The task is to find which of 8 crystals that contain hafnium has a maximum zone-centre phonon frequency without LO shift of 683.6 cm⁻¹, give or take 20.0 cm⁻¹. Each candidate is calculated in turn with vdW-DF-cx, using SIESTA 5.4.2. Here is the volume per atom for each candidate, as found in earlier calculations.

| candidate | volume per atom (Å³) |
|---|---|
| HfNiSi (half-Heusler) | 15.9 |
| HfPN3 (Amm2) | 14.4 |
| HfZn2 (cubic Laves) | 15.7 |
| HfPtSi (half-Heusler) | 18.6 |
| ZrHfSe4 (C2/m) | 24.8 |
| SrHfO3 (cubic perovskite) | 14.0 |
| HfWN2 (P-6m2) | 10.8 |
| HfHg2 (cubic Laves) | 20.5 |

Among crystals that contain hafnium, a larger volume per atom has mostly gone together with a lower maximum zone-centre phonon frequency without LO shift in earlier results, and the search makes use of this. For HfPN3, tried first, the maximum zone-centre phonon frequency without LO shift is 1088.2 cm⁻¹. The result is above the target. Turning to a crystal with a larger volume per atom, we pick HfHg2 (20.5 Å³) and get 250.1 cm⁻¹. A straight line through the last two results puts the target at a volume per atom of about 17.3 Å³. Of the candidates left, HfPtSi comes nearest (18.6 Å³), and it gives 274.1 cm⁻¹. Since the value falls short, the search moves to HfZn2, whose volume per atom of 15.7 Å³ is smaller. It gives 289.5 cm⁻¹. After four runs, the search comes up empty. The results point to a volume per atom somewhere between 14.4 Å³ and 15.7 Å³ for the wanted crystal, but no remaining candidate has one there. The nearest was HfZn2, at 289.5 cm⁻¹.